Question: at which pressure does the volume per atom of ZrHf2TiO8 (Pmm2) reach 10.61 Å³, within 0.01 Å³? Answered with PBEsol calculations in Quantum ESPRESSO 7.5. Only the settings 0, 1.5, 3 and 4.5 GPa are open for runs.

At 0 GPa the calculation gives 10.70 Å³.

The last result is too high, and pressure lowers the volume per atom. The next run therefore uses 1.5 GPa and gives 10.61 Å³. This is within the tolerance, so the search ends.